# Searching crystals of three elements for one with a wanted band gap

The question was which of 16 crystals of three elements comes to a band gap of 2.15 eV, within 0.10 eV. I calculated the band gap one candidate at a time with HSE06 in VASP 6.6.1. Before these calculations, the structures were relaxed with PBEsol.

The mean atomic mass was known beforehand for all candidates, and I have listed it in the table below.

| candidate | structure | mean atomic mass (u) |
|---|---|---|
| AlBN2 | R-3m | 16.45 |
| MgZnSe2 | P3m1 | 61.91 |
| CdZnS2 | P-4m2 | 60.48 |
| ScInN2 | R3m | 46.95 |
| Hf2VN3 | P2_1/m | 74.99 |
| CdHg3Te4 | P-43m | 153.07 |
| GaSbAs2 | R3m | 85.33 |
| TaRuSb | half-Heusler | 134.59 |
| PbTiO3 | Amm2 | 60.61 |
| Rb4HfSe4 | P-43m | 92.92 |
| Na2PtH4 | I4/mmm | 35.01 |
| GaAl3As4 | Cc | 56.29 |
| Hg4Se3S | Pm-3m | 133.92 |
| Ge3Sn3N8 | P-6 | 49.01 |
| Cd4TeSe3 | Pmm2 | 101.77 |
| Ba3BiN | Pm-3m | 127.00 |

Earlier results for crystals of three elements show that those with a higher mean atomic mass mostly have a smaller band gap, and I used this to guide the choice.

The first candidate was Cd4TeSe3, with a band gap of 1.38 eV. This was too low, which called for a lower mean atomic mass. I chose Hf2VN3 at 74.99 u, and the result was 0.00 eV. The rule of thumb failed for Hf2VN3, whose result lay further from the target, so the mean atomic mass alone does not settle it. The search continued from that point. Being too low, the result pointed to a crystal with a lower mean atomic mass. That was AlBN2, at 16.45 u, with a result of 3.89 eV. A straight line through the last two results puts the target at a mean atomic mass of about 42.63 u. Of the crystals left, ScInN2 comes nearest, at 46.95 u, and it gave 2.29 eV. From a straight line through the last two results I estimated a mean atomic mass of about 49.62 u, and Ge3Sn3N8, at 49.01 u, was the closest one still untried. Its result was 2.08 eV. This is therefore the crystal the search was meant to find, reached after five runs.